We are looking for a crystal among 13 crystals of four elements whose maximum zone-centre phonon frequency without LO shift is 777.56 cm⁻¹, to within 20.00 cm⁻¹. Each candidate is calculated with SevenNet-l3i5 in SevenNet 0.13.0, one after the other.

Below are the values of volume per atom for all candidates, as obtained in earlier calculations.

| candidate | structure | volume per atom (Å³) |
|---|---|---|
| Hf2TiTaO8 | P2/m | 12.137 |
| BaTaAsO2 | P4/mmm | 17.943 |
| Cs4NbPtF12 | P-3m1 | 21.864 |
| CsLaBi2O7 | P4/mmm | 18.149 |
| CaBe2CS | P3m1 | 13.056 |
| Li3Bi2PS6 | P-3m1 | 19.943 |
| Ca2ScNbO6 | P4/mmm | 13.326 |
| BaZr2SnO6 | Amm2 | 15.330 |
| Ti4W3MoSi8 | Pm | 14.507 |
| DyBi2O4F | P4/mmm | 16.018 |
| Al6Sb3As2P | P31m | 26.307 |
| AlInSbP | P-4m2 | 28.190 |
| TiTaWMo | Cmm2 | 16.539 |

We let earlier results guide the search. For crystals of four elements, those with a larger volume per atom have mostly shown a lower maximum zone-centre phonon frequency without LO shift.

1. The first candidate is Li3Bi2PS6, and its maximum zone-centre phonon frequency without LO shift comes out as 424.70 cm⁻¹.
2. That is too low, so the next candidate should have a smaller volume per atom. We chose CaBe2CS, whose volume per atom is 13.056 Å³, and it gives 837.28 cm⁻¹.
3. The last two results define a straight line that reaches the target at a volume per atom of about 14.053 Å³. Among those left, Ti4W3MoSi8 is closest (14.507 Å³), and its result is 461.82 cm⁻¹.
4. A linear estimate from the two most recent results gives a volume per atom of about 13.287 Å³. The nearest remaining crystal is Ca2ScNbO6, with 13.326 Å³, and it gives 781.66 cm⁻¹.

This is within the tolerance, so this crystal is the one sought.